**Determination of the thickness of a hydrogen-capped film with (111) faces at which Si (diamond) attains a prescribed band gap**

It is asked at which thickness of a hydrogen-capped film with (111) faces the band gap of Si (diamond) reaches 0.91 eV, within 0.03 eV. The question is answered by calculations with PBE in Quantum ESPRESSO. The settings open to calculation are restricted to 6.3, 9.5, 12.6 and 15.8 Å.

The first run, at 6.3 Å, gives 1.43 eV. A value that is too high was obtained in the first run, which used the end point of the range of settings. The remaining settings all lie on one side of it, and 9.5 Å is taken next. It gives 1.14 eV. The direction of the last step was correct, but its size was too small. At 15.8 Å, further along, 0.92 eV is obtained. With this result the target of 0.91 eV is reached within the tolerance, and the search is ended.